Searching single layers for a wanted effective electron mass

Task: which of 13 single layers has an effective electron mass of 0.604 mₑ, within 0.050 mₑ? We calculate the effective electron mass with r2SCAN in VASP, one candidate at a time. Structure relaxation was a separate step. It used another method, PBE.

Earlier calculations give the band gap of each candidate. The table lists them.

```
candidate    band gap (eV)
ZrTiPtS6              1.17
MnSb2Te2Se2           0.77
ScCl3                 4.41
Sb2Se3                0.97
BiSbSe3               0.91
ZrTiSnS6              0.82
La2MnTe2Se2           1.55
Ge3PbSe4              1.42
BaGeO2                2.52
Ge3Pb5Se8             1.46
MnBi2Te2Se2           1.07
Sb8Te7S5              0.97
Sb2S3                 1.40
```

This rule holds for single layers in earlier results: if the band gap is larger, the effective electron mass is mostly larger too. It guides the search.

The search begins with Sb8Te7S5, which gives 0.156 mₑ.

The result is too low, so we go to a larger band gap. The next candidate is Sb2S3 (band gap 1.40 eV). We get 0.216 mₑ.

From the last two points, a straight line suggests a band gap near 4.18 eV. We take ScCl3, which has 4.41 eV. The result is 4.525 mₑ.

A linear estimate from the last two results gives a band gap of about 1.67 eV. Among the crystals left, La2MnTe2Se2 is nearest, at 1.55 eV. It gives 0.618 mₑ.

This value is close enough to 0.604 mₑ. We have found our crystal.